In this example, runs with HSE06@PBE in GPAW 26.7.0 are made at different settings of biaxial strain in the (001) plane until the minimum direct gap of Si5GeN8 (Pm) lies within 0.006 eV of 5.873 eV. All calculations used structures previously relaxed with PBEsol. The admissible settings are -2, -1, 0, +1 and +2 %, and no values between them are computed.

Starting at 0 %, the calculation gives 5.787 eV. The result falls short of the target, but from one run alone the direction of change is unknown. A second run at +2 % gives 5.527 eV.

A linear estimate gives about -0.7 %. The next run uses the nearest available setting, -1 %, and yields 5.854 eV. The value moved toward the target without reaching it, so we continue to -2 %. The result is 5.870 eV. This agrees with the target of 5.873 eV to within the tolerance, which ends the search after four runs.